Among 8 crystals of space group Pm, which one has an effective hole mass of 0.4 mₑ, to within 0.1 mₑ? Candidates are calculated one after the other with PBE in SIESTA 5.4.2. The atomic positions and cell parameters were fixed at the result of a preceding relaxation with LDA.

The table below lists the previously calculated minimum direct gap for each of the candidates.

| candidate | minimum direct gap (eV) |
|---|---|
| Zn5Hg3S8 | 1.117 |
| Zn5CdHg2S8 | 1.352 |
| Ta3NbO10 | 2.800 |
| Zn5CdHg2Se8 | 0.674 |
| ZrSi5N8 | 2.768 |
| HfSi5N8 | 3.117 |
| Si5PbN8 | 1.979 |
| Zn5CdHg2Te8 | 0.828 |

Among crystals of space group Pm, a larger minimum direct gap has mostly been found together with a larger effective hole mass in earlier results, and the search is directed accordingly.

1. The search begins with Zn5CdHg2Se8. Its effective hole mass is calculated to be 0.2 mₑ.
2. As the result is too low, a candidate with a larger minimum direct gap is taken next. For Zn5CdHg2Te8 (0.828 eV), the calculation gives 0.2 mₑ.
3. This is too low, so a crystal with a larger minimum direct gap is chosen next: Zn5Hg3S8, with a minimum direct gap of 1.117 eV. It gives 0.4 mₑ.

With this result the search is complete after three runs. The crystal matches 0.4 mₑ within the tolerance.